Using GLLB-SC in GPAW 26.7.0, we look for a crystal with a minimum direct gap of 1.65 eV, within 0.04 eV, among 13 crystals that contain tungsten. The candidates are calculated one by one. The crystal structures had been relaxed with PBE+D3(BJ) before these calculations.

We already know the mean atomic mass of all candidates. They are listed below.

<table>
<tr><th>candidate</th><th>structure</th><th>mean atomic mass (u)</th></tr>
<tr><td>WO2</td><td>P6_3/mmc</td><td>71.9</td></tr>
<tr><td>W2SeS3</td><td>Pmc2_1</td><td>90.5</td></tr>
<tr><td>WS2</td><td>P6_3/mmc</td><td>82.7</td></tr>
<tr><td>W4Se3S5</td><td>P3m1</td><td>94.4</td></tr>
<tr><td>W3MoSe8</td><td>Pmm2</td><td>106.6</td></tr>
<tr><td>WSeS</td><td>P-6m2</td><td>98.3</td></tr>
<tr><td>WSe2</td><td>P6_3/mmc</td><td>113.9</td></tr>
<tr><td>W4Te3Se5</td><td>P3m1</td><td>126.1</td></tr>
<tr><td>WTeSe</td><td>P-6m2</td><td>130.1</td></tr>
<tr><td>W2Mo2Se3S5</td><td>Pm</td><td>79.7</td></tr>
<tr><td>W3Se2S4</td><td>Cm</td><td>93.1</td></tr>
<tr><td>WMoS4</td><td>P-6m2</td><td>68.0</td></tr>
<tr><td>WMo2Se2S4</td><td>Cm</td><td>73.5</td></tr>
</table>

Among crystals that contain tungsten, earlier results show the minimum direct gap mostly falling as the mean atomic mass rises: a higher mean atomic mass usually means a smaller minimum direct gap. This guides the search. The first candidate is WMoS4, and its minimum direct gap comes out as 1.85 eV. Too high. Next is W2Mo2Se3S5, whose mean atomic mass is higher, at 79.7 u. Its result is 1.64 eV. The result is within the tolerance, and this crystal is the one the search was after.